### Finding the thickness of a film with (11-20) faces that gives CdHgTeSe (P3m1) a target ionisation energy

Using the unnamed code at the HSEsol level, we searched for the thickness of a film with (11-20) faces giving CdHgTeSe (P3m1) an ionisation energy of 5.73 eV, within 0.02 eV. Before the calculations, the structures were relaxed using PBE. Only 4.5, 6.8, 9.1 and 11.4 Å can be used as settings for the runs.

The first run, at 6.8 Å, gives 5.95 eV. The value lies above the target, so a second point at 9.1 Å was calculated to fix the direction. It gives 5.90 eV. The change was in the right direction but too small, so the next run is at 11.4 Å, giving 5.73 eV. This is close enough to 5.73 eV, and the search ends after three runs.